### MgSe (rock salt): finding the biaxial strain in the plane normal to [001] that gives the wanted shortest interatomic distance

At what biaxial strain in the plane normal to [001] does MgSe (rock salt) get a shortest interatomic distance of 2.696 Å, within 0.004 Å? Calculations with r2SCAN in the unnamed plane-wave code answer that. The available runs are at 0, +1.48, +2.61 and +4.98 %, and computing at any other setting was not possible.

The first run, at 0 %, gives 2.736 Å. With the first run at the end of the range already too high, the search could only move one way. Running +1.48 % gave 2.713 Å. The last two results, joined by a straight line, hit the target at roughly +2.6 %. So next is +2.61 %, giving 2.696 Å. With that, the target is met within tolerance and no further runs are needed.

If you want to check the numbers, every run is in the table below, in the order of the steps above.

```
strain (%)  shortest distance (Å)
0                           2.736
1.48                        2.713
2.61                        2.696
```